What strain along [001] under uniaxial stress puts the density of Ba2ZrTiO6 (P4/mmm) at 6.046 g/cm³? Within 0.005 g/cm³ is good enough. We try settings one by one with r2SCAN in the unnamed code. We can't pick any setting we like. We can run at 0, +1, +2 and +3 %, and only there.

We start at 0 %. That gives 6.114 g/cm³. So far the value is too high. We know that stretching a crystal usually lowers its density. So the next setting is +1 %. It gives 6.081 g/cm³.

A linear estimate from the last two runs says about +2.1 %. Closest available is +2 %. It gives 6.048 g/cm³. That is inside the tolerance. We end the search after three runs.